The aim is the strain along [0001] under uniaxial stress that brings the volume per atom of MgAl2GeC (P3m1) to 14.78 Å³, within 0.02 Å³. Calculations with LDA in CP2K answer this. The accessible settings are limited to -2.4, -1.2, 0, +1.2 and +2.4 %.

We start at 0 %, which gives 14.98 Å³. The value so far is too high. Since stretching a crystal usually gives it more volume, the next setting is -2.4 %, which gives 14.77 Å³. This is within tolerance of the target, and the search ends.